Sought here is a crystal among 14 crystals that contain cadmium with a formation energy of -0.440 eV/atom, within 0.080 eV/atom. Values come from r2SCAN in VASP 6.6.1, one candidate at a time.

Known values of the mean nearest-neighbour distance, from earlier calculations, for each candidate:

```
candidate      structure  mean nearest-neighbour distance (Å)
CaBe6CdS8          P-42m                                2.219
CdCu2SnTe4          Ama2                                2.647
Cd2SnPb2Te5          R3m                                3.141
ZnCd2SeS2           Imm2                                2.426
ZnCd2HgS4             Pc                                2.439
Hf4ZnCdO10          Amm2                                2.020
GaInCd4Ag2Se8       Amm2                                2.563
Cd6Te4SeS           C222                                2.716
CdSiTeC              R3m                                2.113
CdBiS2I             C2/m                                2.682
Zn2CdS3           Cmc2_1                                2.370
Cd5Te4Se           I-4m2                                2.791
In2CdSnAs3P           Cc                                2.587
Ba3CdO4             Amm2                                2.470
```

Earlier results for crystals that contain cadmium show that those with a larger mean nearest-neighbour distance mostly have a higher formation energy. This guides the choice. First up: Hf4ZnCdO10, with a formation energy of -3.244 eV/atom. Since the result falls short of the target, Cd6Te4SeS follows, with a larger mean nearest-neighbour distance of 2.716 Å, and yields -0.614 eV/atom. Drawing a straight line through the last two points suggests a mean nearest-neighbour distance of roughly 2.762 Å, so Cd5Te4Se (2.791 Å) is next. It gives -0.594 eV/atom. With the value too low, Cd2SnPb2Te5 is tried next for its larger mean nearest-neighbour distance of 3.141 Å. Result: -0.415 eV/atom. That matches the target of -0.440 eV/atom, so this is the crystal the search was looking for. Total: four runs.